HfSe2 (CdI2 type): biaxial strain in the (0001) plane required for a given mean nearest-neighbour distance

This search determined the biaxial strain in the (0001) plane at which the mean nearest-neighbour distance of HfSe2 (CdI2 type) equalled 2.657 Å within 0.002 Å, using PET-OMat-S+D3(BJ) in UPET 0.3.1. At no setting other than -3, -1.5, 0, +1.5 and +3 % was a run possible.

The search began at 0 %, where the calculation gave 2.668 Å.

−1.5 % was tried next and gave 2.658 Å. It had been chosen because the value was too high and because stretching a crystal usually moves its atoms apart.

This was within the tolerance, and the search ended.